Tuning the Fermi velocity of MgGaAgPt (F-43m) by pressure

We search for the pressure that brings the Fermi velocity of MgGaAgPt (F-43m) to 10.932 ×10⁵ m/s, with a tolerance of 0.020 ×10⁵ m/s. Each run uses PBEsol in GPAW. The calculations can be set up for the following settings and no others: 0, 2, 4 and 8 GPa.

Starting at 0 GPa gives 10.453 ×10⁵ m/s. The first result, taken at an end of the range, was too low. This leaves only one direction open. Running with 2 GPa gives 10.593 ×10⁵ m/s. From the last two runs, a linear estimate gives roughly 6.8 GPa. The nearest setting is 8 GPa, with a result of 10.944 ×10⁵ m/s. This meets the target of 10.932 ×10⁵ m/s within the tolerance, and the search stops.